The search covers 10 crystals that contain zinc. The goal is a density of states near the Fermi level of 0.914 states/eV per atom, within 0.030 states/eV per atom. Each candidate is calculated in turn with PW91 in VASP. The crystal structures used here were relaxed beforehand with PBE.

The mean atomic mass of each candidate is already known:

| candidate | structure | mean atomic mass (u) |
|---|---|---|
| ZnCd2CuO4 | P3m1 | 52.2 |
| ZnCdFeNi | Pmm2 | 73.1 |
| V3Zn3Ga2N2 | P-4m2 | 51.6 |
| ZnFeNiAg | Pmm2 | 71.9 |
| Zn2AlCu3 | P4/mmm | 58.1 |
| Zn3TeO2 | Imm2 | 59.3 |
| ZnFeNiAu | Pmm2 | 94.2 |
| ZrZnP | P-62m | 62.5 |
| ZnGeO2 | P4/nmm | 42.5 |
| LaZnNiSi | Cmmm | 72.8 |

For crystals that contain zinc, earlier results link mean atomic mass and density of states near the Fermi level. A higher mean atomic mass usually comes with a higher density of states near the Fermi level. The next candidate is chosen on this basis.

ZnGeO2 goes first and gives 0.145 states/eV per atom.

This is below the target. A candidate with a higher mean atomic mass is needed, and ZnCdFeNi (73.1 u) is chosen. It gives 0.662 states/eV per atom.

A linear estimate from the last two results gives a mean atomic mass of about 88.0 u. The nearest remaining candidate is ZnFeNiAu, with 94.2 u. Its result is 0.915 states/eV per atom.

This is the crystal that was sought. The search ends.